Using HSE06@PBE in GPAW, I calculate the electron affinity of one candidate at a time, looking among 12 films with (10-10) faces for a value of 3.379 eV within 0.100 eV. The crystal structures were relaxed beforehand with PBE.

The table below lists the band gap of every candidate, taken from earlier calculations.

| candidate | crystal structure | film | band gap (eV) |
|---|---|---|---|
| HgSe(10-10) | P3_221 | 8.7 Å | 1.8 |
| Al5InN6(10-10) | P31m | 14.4 Å | 3.7 |
| Al3Ga3Sb3As2P(10-10) | P31m | 18.8 Å | 1.0 |
| SiSn(10-10) | wurtzite | 11.1 Å, H-capped | 1.4 |
| BeTe(10-10) | wurtzite | 13.8 Å | 2.8 |
| Pb6SeS5(10-10) | P-3m1 | 3.7 Å | 1.6 |
| Cs2BrCl(10-10) | R-3m | 8.9 Å | 4.3 |
| NaS(10-10) | P-62m | 17.7 Å | 1.5 |
| GaIn5P6(10-10) | P31m | 12.5 Å | 1.8 |
| Na2LiF3(10-10) | P-3m1 | 11.0 Å | 7.2 |
| GeC(10-10) | wurtzite | 11.3 Å, H-capped | 3.5 |
| Ga5InAs3P3(10-10) | P31m | 12.0 Å | 1.9 |

Within films with (10-10) faces, earlier results link a larger band gap to a smaller electron affinity in most cases. I let this steer the search.

The first candidate is Na2LiF3(10-10), and its electron affinity comes out as 1.325 eV. Below the target, so the next candidate should have a smaller band gap. Al5InN6(10-10), at 3.7 eV, gives 3.250 eV. From a straight line through the two latest results, the target lies near a band gap of 3.5 eV. GeC(10-10), with 3.5 eV, is closest and gives 1.416 eV. The run for GeC(10-10) goes against the tendency. Other factors besides the band gap matter. Since the value falls short, I move to a smaller band gap and choose Al3Ga3Sb3As2P(10-10) (1.0 eV). The result is 3.818 eV. Drawing a straight line through the last two points, I expect the target at a band gap of roughly 1.5 eV. I pick NaS(10-10) (1.5 eV) and get 2.950 eV. A straight line through the last two results puts the target at a band gap of about 1.3 eV. Of those left, SiSn(10-10) comes nearest (1.4 eV), and it gives 3.392 eV. It matches the target of 3.379 eV, and I stop after six runs.